## Screening of crystals of space group C2/m that contain selenium for a target minimum direct gap

The question addressed was which of 9 crystals of space group C2/m that contain selenium attains a minimum direct gap of 0.80 eV, within 0.04 eV. The minimum direct gap was calculated successively for single candidates, using PBE+D3(BJ) with GPAW 26.7.0.

The table below gives the volume per atom of each candidate, as obtained in earlier calculations.

```
candidate  volume per atom (Å³)
Mo2SeS3                  17.862
Bi4TeSe5                 28.988
In4Se3S                  28.454
NbSeSBr2                 24.192
CdSbSe3                  27.033
Ga2SeS                   23.249
SbSeS                    24.058
Mo2Se3S                  19.110
Y4TeSeO4                 17.983
```

Among crystals of space group C2/m that contain selenium, a larger volume per atom has mostly been found together with a smaller minimum direct gap in earlier results. The choice of the next candidate is guided by this. Ga2SeS was calculated first, yielding a minimum direct gap of 1.19 eV. A result above the target was obtained, so In4Se3S was selected, having a larger volume per atom of 28.454 Å³. The calculation gave 0.49 eV. A linear estimate from the last two results placed the target at a volume per atom of about 26.149 Å³. The nearest candidate left was CdSbSe3 (27.033 Å³), which gave 0.64 eV. Drawing a straight line through the previous two results pointed to a volume per atom of about 25.517 Å³. Among those left, NbSeSBr2 (24.192 Å³) was closest. Its result was 0.88 eV. The search was ended without a match. From the results obtained so far and the rule by which the search was guided, the volume per atom of the wanted crystal is expected to lie between 24.192 Å³ and 27.033 Å³, but none of the untried candidates falls in that interval. The closest result was obtained for NbSeSBr2, with 0.88 eV.